**Tuning the surface energy of Al2Ru (Fddd) through the thickness of a film with (001) faces**

Calculations with r2SCAN in the unnamed plane-wave code are used to find the thickness of a film with (001) faces at which the surface energy of Al2Ru (Fddd) comes to 2.062 J/m², within 0.001 J/m². The available runs cover 4.4, 6.6, 8.8 and 11 Å and nothing in between.

Starting from 4.4 Å, the calculation gives 1.984 J/m². With the first run at an extreme setting already falling short, the search can move in one direction only. It continues with 6.6 Å and obtains 2.062 J/m². The value meets the target of 2.062 J/m² within the tolerance. The search is complete after two runs.